**Setting the band gap of Mg2AlAgSe4 (I-42m) by biaxial strain in the (001) plane**

We need the biaxial strain in the (001) plane that brings the band gap of Mg2AlAgSe4 (I-42m) to 1.60 eV, within 0.01 eV. Runs are made with PBEsol in VASP. The calculations cover 0, +0.8, +1.6 and +2.4 %. No other settings are available.

Run 1 at 0 % gives 1.74 eV. The first run used a setting at the end of the range. Its result was too high. Only settings on one side remain. The next run uses +0.8 %. It gives 1.70 eV. By a straight line through the last two results, the target lies at about +2.80 %. Closest setting: +2.4 %. It gives 1.60 eV. This is within the tolerance. The search ends after three runs.